For PdTe2 (CdI2 type), I searched for the biaxial strain in the (0001) plane that gives a Fermi velocity of 6.650 ×10⁵ m/s within 0.020 ×10⁵ m/s, using PBEsol in FLEUR MaX-R8.1. The setting can only take the values -1, 0, +1 and +2 %.

First run, at +1 %: 6.545 ×10⁵ m/s. Below the target, and one run cannot tell which way to move. At +2 %: 6.437 ×10⁵ m/s.

Fitting a line through the last two results puts the target near 0.0 %. I ran the nearest setting, 0 %: 6.662 ×10⁵ m/s. The target was 6.650 ×10⁵ m/s, and this result is within the tolerance, which ends the search.